Using PBEsol in Quantum ESPRESSO, I searched for the pressure at which SrSc2NbO6 (R32) has a mean nearest-neighbour distance of 1.993 Å, within 0.001 Å. My runs can be set up at 0, 1.5, 3, 4.5 and 6 GPa and nowhere else.

At 0 GPa, the first run gives 2.002 Å. So far the value is too high. Since pressure usually brings the atoms closer together, I moved to 3 GPa, which gives 1.997 Å. Drawing a straight line through the last two points puts the target at about 5.4 GPa. At 6 GPa, the closest available setting, the result is 1.992 Å. That result lies close enough to the target of 1.993 Å, and the search stops after three runs.